## The pressure at which Na3SbAs2Cl2 (Fmm2) attains a given density

The pressure is sought at which Na3SbAs2Cl2 (Fmm2) has a density of 4.239 g/cm³, within 0.030 g/cm³, using calculations with PBEsol in VASP. Runs could be performed at 0, 1.5, 3, 4.5 and 6 GPa and at no other settings.

The initial run at 3 GPa yields 3.980 g/cm³. The result is too low, and because pressure raises the density, the search moves to 4.5 GPa, where the value is 4.119 g/cm³. A straight line through the last two runs reaches the target at about 5.8 GPa. The nearest available setting, 6 GPa, gives 4.231 g/cm³. This is close enough to the target, and three runs suffice.